The question is at which biaxial strain in the (11-20) plane the minimum direct gap of NaNbO3 (R3m) reaches 3.709 eV, within 0.003 eV. Calculations with r2SCAN in VASP answer it. The crystal structures had been relaxed beforehand with PBE. Calculations are available only at 0, +1.2, +2.4 and +3.6 %, so the answer must be chosen from these settings.

A first calculation at 0 % yields 3.837 eV. The opening run, at the outermost setting, returned a value that is too high. The remaining candidates all lie on one side of it, so +2.4 % follows, with a result of 3.715 eV. The last step went the right way but not far enough, so the next run goes further, to +3.6 %. It gives 3.702 eV. With 3.709 eV lying between the results for the adjacent settings +2.4 % and +3.6 %, and neither result within the tolerance, no setting qualifies. The result for +2.4 %, 3.715 eV, is the closest. Linear interpolation suggests about +3.0 % as the setting that would reach the target.

The table below lists all runs described above, in the order in which they were performed.

| strain (%) | minimum direct gap (eV) |
|---|---|
| 0 | 3.837 |
| 2.4 | 3.715 |
| 3.6 | 3.702 |